A crystal with a given minimum direct gap among crystals that contain magnesium

Which of 12 crystals that contain magnesium has a minimum direct gap of 1.2 eV, within 0.1 eV? The minimum direct gap is calculated with PBE in SIESTA, one candidate at a time. Before the search, the volume per atom of each candidate is known from previous calculations, as listed below.

| candidate | volume per atom (Å³) |
|---|---|
| Mg4ZnTe3S2 (R3m) | 29.247 |
| Mg3ZnO4 (Pmmm) | 9.889 |
| MgZn3S4 (P3m1) | 21.279 |
| Mg3ZnO4 (P4/mmm) | 9.880 |
| Mg2TiGeS6 (R3) | 19.953 |
| MgIn2O4 (spinel) | 13.543 |
| La2MgO4 (I4/mmm) | 13.872 |
| MgCrO4 (Cmcm) | 12.745 |
| MgGa2GeN4 (I-4) | 12.091 |
| MgTiO3 (I4/mcm) | 10.696 |
| MgZn3TeSe2S (Pm) | 25.589 |
| MgCd2Te3 (I-4m2) | 35.934 |

For crystals that contain magnesium, earlier results link volume per atom and minimum direct gap: where the volume per atom is larger, the minimum direct gap is mostly smaller. This trend guides the choice. We start with MgTiO3 and obtain 2.3 eV. The value exceeds the target. A crystal with a larger volume per atom is next, MgZn3S4 with 21.279 Å³, and it gives 2.3 eV. Above the target: the next choice is MgCd2Te3, with a larger volume per atom of 35.934 Å³, giving 1.2 eV. Its value matches the target of 1.2 eV within the tolerance, so this is the crystal we were looking for.